**Minimum direct gap of CdP4 (P2_1/c) as a function of strain along [001] under uniaxial stress**

The question addressed here is at which strain along [001] under uniaxial stress the minimum direct gap of CdP4 (P2_1/c) comes to 0.600 eV within 0.010 eV. Calculations with PBE in PySCF 2.15.1 provide the answer. A relaxation with PBEsol preceded these calculations and supplied the crystal structures. Runs can be carried out at 0, +0.75, +1.5 and +2.25 %, and at no other setting.

The search begins at 0 %, where the result is 0.391 eV. The value from the first run, made at the end of the available range, is too low. The search accordingly moves to the settings that remain on one side, beginning with +1.5 %, which gives 0.541 eV. By a linear estimate through the last two points, the target lies at about +2.09 %. The next run therefore uses +2.25 % and gives 0.599 eV. The result therefore matches the target of 0.600 eV within the tolerance, and no further runs are needed.